Using VASP with PBEsol, we screen 12 films with (100) faces one by one for a minimum direct gap of 1.455 eV within 0.100 eV.

Previously calculated mean nearest-neighbour distances of the candidates are given below.

| candidate | crystal structure | film | mean nearest-neighbour distance (Å) |
|---|---|---|---|
| AlIn2Cu3O6(100) | C2/m | 5.1 Å | 1.897 |
| NaZnP(100) | P4/nmm | 8.0 Å | 2.561 |
| ScGaO3(100) | C2/m | 18.8 Å | 1.886 |
| MgHg2Te3(100) | I-4m2 | 4.6 Å | 2.743 |
| MgZnO2(100) | Pmn2_1 | 6.5 Å | 1.908 |
| BaSrZr2O6(100) | I-42m | 5.8 Å | 2.102 |
| HfO2(100) | rutile | 4.8 Å | 1.952 |
| MgZnHg3Te5(100) | Imm2 | 4.5 Å | 2.693 |
| AlGaS3(100) | C2/m | 7.6 Å | 2.278 |
| Hg3Te2Se(100) | I-4m2 | 9.1 Å | 2.693 |
| RbO(100) | Immm | 6.2 Å | 2.132 |
| ZrO2(100) | – | 7 Å, O at the surface | 2.012 |

The choice is guided by earlier results for films with (100) faces: those with a larger mean nearest-neighbour distance mostly have a smaller minimum direct gap. BaSrZr2O6(100) is tried first, with a minimum direct gap of 3.810 eV. This is too high, so a crystal with a larger mean nearest-neighbour distance follows: MgZnHg3Te5(100) (2.693 Å), giving 1.512 eV. This crystal fulfils the requirement, and the search is complete after two runs.